Choosing from crystals of space group Amm2 that contain nitrogen by effective hole mass

To find which of 9 crystals of space group Amm2 that contain nitrogen comes within 0.070 mₑ of an effective hole mass of 2.137 mₑ, I ran r2SCAN+rVV10 in VASP for one candidate at a time. For each candidate, the band gap is known from previous calculations:

| candidate | band gap (eV) |
|---|---|
| Ga2BN3 | 2.8 |
| GaB2N3 | 3.8 |
| Al2B4P3N3 | 0.9 |
| GaB2PN2 | 1.2 |
| GaBAsN | 1.7 |
| InB5P3N3 | 0.7 |
| InBAsN | 1.2 |
| Al2B4As3N3 | 0.8 |
| GaB5P3N3 | 0.8 |

In earlier results for crystals of space group Amm2 that contain nitrogen, the effective hole mass was mostly larger where the band gap was larger. I took this as the guide for the search. First candidate: InBAsN, giving 0.247 mₑ. Since the value is too low, the next choice is GaB2N3, whose band gap is larger at 3.8 eV. The result is 2.096 mₑ. This is the crystal in question. The search is finished after two runs.